Which thickness of a hydrogen-capped film with (110) faces gives SiGe (zinc blende) a band gap of 1.149 eV within 0.050 eV? Runs with WC in Quantum ESPRESSO answer this. Crystal structures relaxed with PBE before these calculations. The available settings are limited to 4, 6, 7.9 and 9.9 Å.

At 6 Å the value is 1.458 eV.
Too high. One run does not show which way to go, so a second run at 4 Å: 2.079 eV.
Wrong way. Run at 9.9 Å on the opposite side gives 1.015 eV.
The target lies between the results at 6 Å and 9.9 Å, so next 7.9 Å: 1.172 eV.
That matches 1.149 eV within tolerance, and the search stops here, after four runs.